We next determine the thickness of a film with (110) faces that gives NbN (I4_1md) a mean nearest-neighbour distance of 2.136 Å, within 0.002 Å, through a series of PBE calculations in Quantum ESPRESSO. Runs are available at 4.1, 5.1, 6.2 and 7.2 Å and at no other settings.

A first run at 4.1 Å returns 2.089 Å.

Because the first run was already at a limit of the range and came out too low, the remaining choices all fall on one side. 6.2 Å was next in line and produced 2.135 Å.

This meets the target of 2.136 Å within the tolerance, which concludes the search.